## Exercise: choosing among crystals that contain aluminium by volume per atom

Which of these 16 crystals that contain aluminium reaches a volume per atom of 21.25 Å³, within 0.70 Å³? Candidates are calculated singly with PBEsol in Quantum ESPRESSO.

The mean atomic mass of each candidate is already known:

```
candidate    structure  mean atomic mass (u)
AlGeP             P3m1                  43.5
AlCuW2O8          C2/c                  48.9
Al3GaSb4         I-42m                  79.7
Al4InBN6            Cm                  26.5
AlGa3O6            R-3                  33.2
Al2GaBN4         I-42m                  23.8
Al4Ga3InO12         R3                  31.2
Al2GaInAs3P         Pm                  61.8
Al2SbP            P3m1                  51.7
Al2GaBi2P         Imm2                  95.4
AlGaAsP             Pm                  50.7
LiZnAl            P4mm                  33.1
AlIn7AsP7           Pm                  70.2
TiAl2CoNi2        Amm2                  46.4
Al2Mo4CO         P-3m1                  58.2
Al3InAs3P           Cm                  56.4
```

Earlier results for crystals that contain aluminium show mean atomic mass and volume per atom mostly rising together: a higher mean atomic mass, a larger volume per atom. The next candidate is chosen accordingly.

Candidate 1 is TiAl2CoNi2, which gives 12.23 Å³. The result is below the target, so we move to a higher mean atomic mass and take AlIn7AsP7, at 70.2 u. Result: 24.99 Å³. A straight line through the last two results puts the target at a mean atomic mass of about 63.2 u. Of the crystals left, Al2GaInAs3P comes nearest (61.8 u), and it gives 23.34 Å³. To bring the value down, we choose a lower mean atomic mass. Al3InAs3P has 56.4 u and gives 23.38 Å³. Al3InAs3P goes the wrong way, contrary to the rule of thumb. So mean atomic mass is not the whole story. We go on. Since the value is too high, AlGaAsP follows, its mean atomic mass being lower at 50.7 u. It yields 21.49 Å³. This is the one looked for. It agrees with 21.25 Å³ within the tolerance.